Locating a required minimum direct gap among crystals of three elements

Aim: to find which of 13 crystals of three elements has a minimum direct gap of 0.96 eV, within 0.10 eV. The minimum direct gap is calculated with PW91 in Quantum ESPRESSO, one candidate at a time. The crystal structures had been relaxed beforehand with r2SCAN.

The mean atomic mass of each candidate is already known and is listed below.

| candidate | structure | mean atomic mass (u) |
|---|---|---|
| H4NF | P6_3mc | 6.2 |
| Zn2SeS | P3m1 | 60.4 |
| TaNbN2 | Cm | 75.5 |
| Bi5Sb3Se12 | Pm | 117.9 |
| Bi5Sb3Te12 | Pm | 147.1 |
| Pb2TeS | P4/nmm | 143.5 |
| Si2Ge3Sn | Imm2 | 65.5 |
| Cd2SeS | P3m1 | 84.0 |
| TiSiO4 | P-3m1 | 23.3 |
| Cs2PtC2 | P-3m1 | 97.0 |
| HfSiO4 | P-3m1 | 45.1 |
| AlIn3N4 | Cm | 53.4 |
| Ru4Si3Ge | R3 | 70.1 |

Earlier work on crystals of three elements shows that a higher mean atomic mass is mostly found together with a smaller minimum direct gap, and this is used to direct the search. Candidate 1: Bi5Sb3Te12. Result: 0.71 eV. Below target. Next: Pb2TeS, lower mean atomic mass (143.5 u). Result: 0.34 eV. The outcome for Pb2TeS runs counter to the expected tendency. Clearly more than the mean atomic mass matters here. The search is continued. Since the value lies below the target, Bi5Sb3Se12 is chosen for its lower mean atomic mass of 117.9 u. Its result is 0.91 eV. This crystal is therefore the one sought, and no further candidates are examined.